# Selecting a crystal from antimony-doped crystals by its substitution energy

Which of 14 antimony-doped crystals has a substitution energy of 3.5 eV, within 0.2 eV? To answer this, the substitution energy was calculated one candidate at a time using PBE in VASP 6.6.1.

For each of the candidates, the change in volume per atom had already been calculated previously, and the values are listed below.

| candidate | crystal structure | defect | change in volume (%) |
|---|---|---|---|
| AuSn2 | Pbca | Sb-doped, cell of 24 atoms | -0.032 |
| TiMnO3 | R-3 | Sb-doped, cell of 40 atoms | 2.208 |
| CdSO4 | Pmn2_1 | Sb-doped, cell of 24 atoms | 5.597 |
| CsLaS2 | R-3m | Sb-doped, cell of 28 atoms | 2.458 |
| Cu2ZnSnS4 | I-4 | Sb-doped, cell of 32 atoms | 0.747 |
| Sc4Ir7Si6 | Im-3m | Sb-doped, cell of 34 atoms | 1.785 |
| SiPb | wurtzite | Sb-doped, cell of 36 atoms | -0.174 |
| CsBi2 | cubic Laves | Sb-doped, cell of 24 atoms | -0.594 |
| Sn2SeS3 | Ima2 | Sb-doped, cell of 24 atoms | 0.228 |
| RuSi | P2_13 | Sb-doped, cell of 32 atoms | 2.360 |
| MgZnCdO3 | Imm2 | Sb-doped, cell of 30 atoms | 1.206 |
| Ga5InN6 | Cm | Sb-doped, cell of 36 atoms | 5.988 |
| Mg4Se3S | Pm-3m | Sb-doped, cell of 32 atoms | 2.842 |
| Ca2Mg3Si | R-3m | Sb-doped, cell of 24 atoms | 2.148 |

The choice of candidates was guided by earlier results for antimony-doped crystals, which show that those with a larger change in volume per atom mostly have a higher substitution energy as well.

I started with Sb-doped AuSn2, and its substitution energy comes out as 0.1 eV. As this is too low, a crystal with a larger change in volume per atom was needed, so Sb-doped Mg4Se3S (change in volume per atom of 2.842 %) came next and gave 3.5 eV. This meets the target of 3.5 eV within the tolerance, so the search ends with this crystal after two runs.